**Selecting among crystals of space group P-4m2 by elastic constant C12**

The aim is a crystal among 10 crystals of space group P-4m2 whose elastic constant C12 is 60.7 GPa, within 1.0 GPa. The elastic constant C12 is obtained with r2SCAN in VASP 6.6.1 for one candidate after another.

Below is the mean nearest-neighbour distance of each candidate, taken from earlier calculations.

```json
[
  {"candidate": "Ge3C", "mean nearest-neighbour distance (Å)": 2.168},
  {"candidate": "In3AgP2Te2", "mean nearest-neighbour distance (Å)": 2.653},
  {"candidate": "In2BiSb", "mean nearest-neighbour distance (Å)": 2.870},
  {"candidate": "In3AuP2Te2", "mean nearest-neighbour distance (Å)": 2.635},
  {"candidate": "GaBN2", "mean nearest-neighbour distance (Å)": 1.708},
  {"candidate": "In2AsP", "mean nearest-neighbour distance (Å)": 2.587},
  {"candidate": "Si7Ge", "mean nearest-neighbour distance (Å)": 2.362},
  {"candidate": "In3CuP2Te2", "mean nearest-neighbour distance (Å)": 2.573},
  {"candidate": "Al2SbAs", "mean nearest-neighbour distance (Å)": 2.537},
  {"candidate": "CsKCdSe2", "mean nearest-neighbour distance (Å)": 3.037}
]
```

For crystals of space group P-4m2, earlier results link the mean nearest-neighbour distance to the elastic constant C12: where the mean nearest-neighbour distance is larger, the elastic constant C12 is mostly lower. The choice of candidates follows this.

The search starts with In3AgP2Te2, which gives 26.4 GPa. The target lies above this value, so GaBN2, at a smaller mean nearest-neighbour distance of 1.708 Å, is calculated next: 60.8 GPa. This crystal satisfies the target, and no further candidates are needed.